**Finding a crystal with a specified formation energy among crystals that contain palladium**

Which of 13 crystals that contain palladium reaches a formation energy of −0.95 eV/atom, within 0.02 eV/atom? We answer by computing candidates in turn with SCAN in VASP 6.6.1. The table below lists the known mean atomic mass of each candidate.

```
candidate	structure	mean atomic mass (u)
TiPdGe	P4/nmm	75.64
Al3Pd2	P-3m1	58.76
BaPd2GeP	P4mm	90.75
PdPtSi	half-Heusler	109.86
TaPd	P4/nmm	143.69
PdPt3Si3Ge	Pm	106.07
PdTe	NiAs type	117.01
Pd6Si2Ge	P-6	85.26
PdS	P4_2/mmc	69.24
AgPd2Sn	F-43m	109.86
Hf2Al3Pd	R-3m	90.72
PdSn4	Ccce	116.25
Pd3Sn	Fm-3m	109.49
```

Previous results on crystals that contain palladium indicate that the formation energy is mostly higher where the mean atomic mass is higher. The search relies on this trend.

BaPd2GeP is calculated first. The result is −0.77 eV/atom. The value lies above the target, so we move to a lower mean atomic mass. TiPdGe has 75.64 u and gives −0.52 eV/atom. Against the rule of thumb, TiPdGe increases the distance to the target. The mean atomic mass is thus not all that counts. Since the value is above the target, we try Al3Pd2, with a lower mean atomic mass of 58.76 u. This gives −0.96 eV/atom. It matches −0.95 eV/atom within the tolerance. The search ends after three runs.